We sought, among 8 crystals of space group R-3m, a crystal with a minimum optical phonon frequency of 56 cm⁻¹ to within 4 cm⁻¹. Candidates were calculated one after another with PBE using CP2K.

The following table gives the mean nearest-neighbour distance of the candidates, taken from earlier calculations.

```
candidate  mean nearest-neighbour distance (Å)
TlBiS2                                   2.968
BaSrF4                                   2.588
TiCrC2                                   2.076
LuTlO2                                   2.436
TlCd3                                    3.187
YCuO2                                    1.955
Ta2C                                     2.174
Pb2TeS                                   3.097
```

Earlier results for crystals of space group R-3m show that those with a larger mean nearest-neighbour distance mostly have a lower minimum optical phonon frequency. This trend was used to guide the choice among the candidates. The first candidate, TlCd3, gives a minimum optical phonon frequency of 19 cm⁻¹. Since the result is too low, TlBiS2, whose mean nearest-neighbour distance is smaller at 2.968 Å, was calculated next, giving 39 cm⁻¹. As the result falls short of the target, we turned to a crystal with a smaller mean nearest-neighbour distance, namely BaSrF4 (2.588 Å), which yields 78 cm⁻¹. The search concluded without a match. On the basis of the results obtained and the rule that guided the selection, the desired crystal should have a mean nearest-neighbour distance between 2.588 Å and 2.968 Å, but none of the untried candidates falls within this interval. The closest result was that of TlBiS2, at 39 cm⁻¹.